Biaxial strain in the (001) plane as a means of setting the minimum direct gap of LiBr (rock salt)

For LiBr (rock salt), we seek the biaxial strain in the (001) plane that yields a minimum direct gap of 4.86 eV to within 0.01 eV, by means of PBE calculations in VASP. The settings considered here are limited to -1, 0, +1 and +2 %.

At 0 %, the first run returns 4.93 eV. The value is too high. Since one run alone does not show which way to proceed, a further run is made at -1 %, which yields 4.95 eV. The last step moved in the wrong direction, so the next run is at +1 %, on the other side. It gives 4.86 eV. With 4.86 eV at +1 %, the target is met after three runs.